Suppose we need a degree of spin polarisation near the Fermi level of 13.73 %, within 3.00 %, and have 11 crystals that contain lanthanum to choose from. Using PBEsol in VASP 6.6.1, we calculate the degree of spin polarisation near the Fermi level of one candidate after another. The table below lists the volume per atom of every candidate, taken from earlier calculations.

<table>
<tr><th>candidate</th><th>structure</th><th>volume per atom (Å³)</th></tr>
<tr><td>LaGdAu4</td><td>F-43m</td><td>21.1</td></tr>
<tr><td>LaCoO3</td><td>Imma</td><td>10.9</td></tr>
<tr><td>LaCoO3</td><td>cubic perovskite</td><td>10.8</td></tr>
<tr><td>La2CrNiO6</td><td>R-3</td><td>11.3</td></tr>
<tr><td>NaLaTaFeO6</td><td>F-43m</td><td>11.3</td></tr>
<tr><td>LaLuFe4</td><td>F-43m</td><td>15.5</td></tr>
<tr><td>LaRu2BiO6</td><td>P4/mmm</td><td>12.1</td></tr>
<tr><td>LaSc2TiO6</td><td>P-3m1</td><td>13.1</td></tr>
<tr><td>La2TiCuO6</td><td>Fm-3m</td><td>11.8</td></tr>
<tr><td>La2ScRuO6</td><td>I4/m</td><td>12.4</td></tr>
<tr><td>LaVSO2</td><td>P4/mmm</td><td>14.1</td></tr>
</table>

We can use a trend from earlier results: in crystals that contain lanthanum, a larger volume per atom usually comes with a lower degree of spin polarisation near the Fermi level.

1. Starting with La2CrNiO6, we get a degree of spin polarisation near the Fermi level of 99.97 %.
2. The result is above the target, so we move to a larger volume per atom. The crystal LaGdAu4, at 21.1 Å³, gives 13.12 %.

This is the crystal we were looking for.